For Si9Ge (I-4), the biaxial strain in the (001) plane is sought at which the minimum direct gap comes to 1.17 eV within 0.02 eV. The runs use GLLB-SC in GPAW. Relaxation of the crystal structures was done first, with PBEsol. Calculations are available only at the following settings: -2.4, -1.6, -0.8 and 0 %.

The run at 0 % comes first and gives 1.66 eV. Because the first setting lay at the limit of the range and the value came out too high, only one side is left to search. The run at −1.6 % gives 1.34 eV. By a linear estimate, the target lies at about −2.45 %. The next run uses the nearest available setting, −2.4 %, and gives 1.17 eV. The target of 1.17 eV is thus met within the tolerance, and the search stops here.

The table lists each of these runs in sequence.

| strain (%) | minimum direct gap (eV) |
|---|---|
| 0 | 1.66 |
| −1.6 | 1.34 |
| −2.4 | 1.17 |